The search covers 15 crystals that contain silicon and looks for a volume per atom of 16.11 Å³ ± 0.60 Å³. Each candidate gets its own PET-MAD-S 1.6 calculation in UPET.

Already known for each candidate is the mean atomic mass, listed here:

```
candidate,mean atomic mass (u)
TaSi5C6 (P3m1),32.8
LaPd2Si2 (I4/mmm),81.6
Si5GePb2 (Cm),78.4
GeSiC2 (P3m1),31.2
Ti2TaSiC2 (P6_3mc),54.8
BaSr3Si4N8 (Cm),39.0
ZrTi2TaSi4 (Pmmm),60.0
WSiGe (Cmcm),94.9
Pt6Si2Ge (P-6),144.4
SiSn5 (P-3m1),103.6
Si4Ge4Sn3Pb (P1),80.5
VSi2 (P6_222),35.7
Si5Ge4PbC2 (Cm),55.2
Si5Ge3SnC3 (Pm),42.8
Li2Si2O5 (Ccc2),16.7
```

For crystals that contain silicon, earlier results link a higher mean atomic mass to a larger volume per atom in most cases. The search uses this to pick candidates. The search begins with Li2Si2O5, whose volume per atom is 11.25 Å³. That is too low, so the next candidate has a higher mean atomic mass: Si5Ge3SnC3, at 42.8 u. It gives 16.36 Å³. The value falls within the tolerance, which makes this the crystal the search looks for.